Our search covers 11 crystals that contain gallium. The target is a mean nearest-neighbour distance of 2.4394 Å with a tolerance of 0.0200 Å. Each step is one calculation with PET-MAD-S 1.6 in UPET 0.3.1. The table below gives the mean atomic mass of each candidate, which is known in advance.

| candidate | structure | mean atomic mass (u) |
|---|---|---|
| Ga5As4P | I-4m2 | 67.9 |
| ScAl2GaN4 | R-3m | 28.1 |
| GaIn4As3N2 | R3m | 78.2 |
| La3Ga2InPt3 | Amm2 | 139.6 |
| GaIn2Sb2As | Cm | 103.0 |
| Zn6GaBi | R-3m | 83.9 |
| Al5GaIn2N8 | P3m1 | 34.1 |
| GaCuS2 | R3m | 49.3 |
| Y6ScGaN8 | P2/m | 47.5 |
| Ga3AsP2 | Cmc2_1 | 57.7 |
| Ga2MoB2 | Imm2 | 51.4 |

Earlier results for crystals that contain gallium show that those with a higher mean atomic mass mostly have a larger mean nearest-neighbour distance. We use this to guide the choice.

Our first calculation is for Al5GaIn2N8. The mean nearest-neighbour distance is 1.9206 Å.

We are below the target, so the next crystal should have a higher mean atomic mass. GaIn2Sb2As fits, with 103.0 u, and gives 2.5947 Å.

A straight line through the last two results puts the target at a mean atomic mass of about 87.1 u. Of the crystals left, Zn6GaBi comes nearest, with 83.9 u. It gives 2.6475 Å.

This is a setback. Zn6GaBi lands further from the target, contrary to the rule of thumb, which shows that the mean atomic mass is not the only factor. We keep searching. We are above the target, so the next crystal should have a lower mean atomic mass. Ga3AsP2 fits, with 57.7 u, and gives 2.3740 Å.

The last two results define a straight line. It reaches the target at a mean atomic mass of roughly 64.0 u, so we take Ga5As4P, with 67.9 u. The result is 2.4316 Å.

The result lies within the tolerance, so we have found the crystal we wanted after five runs.